A series of PBEsol calculations with VASP 6.6.1 was used to identify the biaxial strain in the (11-20) plane at which the mean nearest-neighbour distance of CoO (R-3m) comes to 2.0520 Å, within 0.0020 Å. Calculations are available only at the following settings: -2, -1, 0, +1 and +2 %.

The first run, at 0 %, gives 2.0722 Å. It is known that stretching a crystal usually moves its atoms apart. As the value so far was too high, the search moved to -2 %, where the result was 2.0308 Å. The straight line through the last two points meets the target at roughly -1.0 %. We therefore ran -1 %, the nearest available setting, and obtained 2.0515 Å. This agrees with the target of 2.0520 Å within the tolerance, and the search ends after three runs.